**Search for a target ionisation energy among films that contain sulfur**

The question is which of 11 films that contain sulfur has an ionisation energy within 0.06 eV of 6.94 eV. HSEsol calculations in VASP are done for one candidate at a time. The crystal structures had been relaxed with PBE before these calculations.

The following table gives the band gap of every candidate. These values come from earlier calculations.

| candidate | crystal structure | film | band gap (eV) |
|---|---|---|---|
| MgZnSeS(11-20) | P3m1 | 6.1 Å | 3.625 |
| Li2ScBiS4(010) | C2/m | 9.5 Å | 1.812 |
| Al2S3(10-11) | R-3c | 7.5 Å | 3.611 |
| Al2CS(11-20) | R3m | 6.9 Å | 1.879 |
| CdHgSeS(11-20) | P3m1 | 6.5 Å | 2.239 |
| AlCuS2(110) | I-42d | 7.6 Å | 2.922 |
| Cu2SnS3(010) | Cc | 17.4 Å | 0.737 |
| Sn2SeS(11-20) | R-3m | 8.4 Å | 1.403 |
| GaCuS2(110) | I-42d | 7.6 Å | 2.494 |
| Cd2SeS(11-20) | P3m1 | 4.3 Å | 3.142 |
| Hg2SeS(11-20) | P3m1 | 8.7 Å | 1.565 |

For films that contain sulfur, earlier results indicate that the ionisation energy is mostly higher when the band gap is larger. This rule guided the next choice.

CdHgSeS(11-20) is calculated first. Its ionisation energy is 6.42 eV. Since the value is too low, the next candidate should have a larger band gap. AlCuS2(110) (2.922 eV) is chosen and gives 6.48 eV. The value is below the target, and Al2S3(10-11), with a larger band gap of 3.611 eV, is tried next. It gives 7.54 eV. From the last two results, a linear estimate gives roughly 3.221 eV for the band gap. The candidate left that comes nearest is Cd2SeS(11-20) (3.142 eV). It gives 6.70 eV. Based on the results and the rule used to guide the search, the crystal sought should have a band gap between 3.142 eV and 3.611 eV. None of the remaining candidates falls within these limits, so the search was stopped. The nearest value came from Cd2SeS(11-20) (6.70 eV).